Mean nearest-neighbour distance of ZrS2 (CdI2 type) as a function of strain along [11-20] under uniaxial stress

Goal: find the strain along [11-20] under uniaxial stress at which the mean nearest-neighbour distance of ZrS2 (CdI2 type) reaches 2.5612 Å, within 0.0007 Å. Calculations with rev-vdW-DF2 in Quantum ESPRESSO are used to answer this. Of all possible settings, only -2.4, -1.6, -0.8 and 0 % can be used in a run.

The search starts at 0 %, which gives 2.5661 Å. With the value too high and the fact that stretching a crystal usually moves its atoms apart, -1.6 % is the next setting to run. It yields 2.5570 Å. From the last two runs, a linear estimate gives roughly -0.86 %. The closest setting that can be run is -0.8 %, and it yields 2.5614 Å. Done after three runs: -0.8 % gives 2.5614 Å, close enough to 2.5612 Å.